## Al2In5As5P2 (R3m): the strain along [0001] under uniaxial stress required for a given volume per atom

What strain along [0001] under uniaxial stress brings the volume per atom of Al2In5As5P2 (R3m) to 26.711 Å³, within 0.020 Å³? This was settled by calculations with PBEsol, using CP2K. Only -1, 0, +1 and +2 % are available as settings for these runs.

A value of 26.408 Å³ was obtained from the first run, at 0 %. So far the value is too low. The next setting, +1 %, was picked on the side indicated by the fact that stretching a crystal usually gives it more volume, and it gave 26.553 Å³. A linear estimate from the last two runs puts the target at about +2.1 %, so the nearest setting available, +2 %, was used next. It gave 26.701 Å³. This lies within the tolerance, and the search was stopped after three runs.